This memo records a search among 13 crystals that contain lead for a formation energy of -0.4659 eV/atom within 0.0900 eV/atom, calculating one candidate at a time with PBEsol in GPAW.

Known mean atomic mass for all candidates:

```
candidate,structure,mean atomic mass (u)
SrRhPbO4,I4mm,66
RhPbBi,Ima2,173
Cd4Pb4SeS7,Cm,99
CaZr2Pb2,P4/nmm,127
NbAlPb2O6,Amm2,63
HgPb,WC type,204
SrHfSnPbO6,P4/mmm,69
MnPbAsP,P3m1,92
FeSnPb2O6,P4/mmm,68
Cs2GePbBr6,P4/mmm,103
Ca2GaPb,Amm2,89
Si3Sn3Pb4,Cm,127
CdPbTeS,P3m1,120
```

Earlier results for crystals that contain lead show that a higher mean atomic mass mostly goes with a higher formation energy. This guides the choice among crystals that contain lead.

The first candidate is FeSnPb2O6, with a formation energy of -1.2750 eV/atom. To raise the value, a crystal with a higher mean atomic mass is taken: Cd4Pb4SeS7, at 99 u. Its result is -0.4689 eV/atom. This is the crystal sought, and the search ends.